## Locating the pressure that yields the required volume per atom in BaSe (rock salt)

Runs with PET-MAD-S 1.6+D3(BJ) in UPET 0.3.1 are used to determine the pressure at which BaSe (rock salt) has a volume per atom of 34.72 Å³, within 0.06 Å³. Calculations are available only at 0, 0.5, 1 and 1.5 GPa.

A first run at 0.5 GPa yields 35.53 Å³. At this stage the result is too high. It is known that pressure lowers the volume per atom, so the search moved to 1 GPa, which gave 35.13 Å³. A straight line through the last two runs reaches the target at about 1.51 GPa. The nearest available setting is 1.5 GPa, which gives 34.75 Å³. The result is within the tolerance, and no further runs are needed.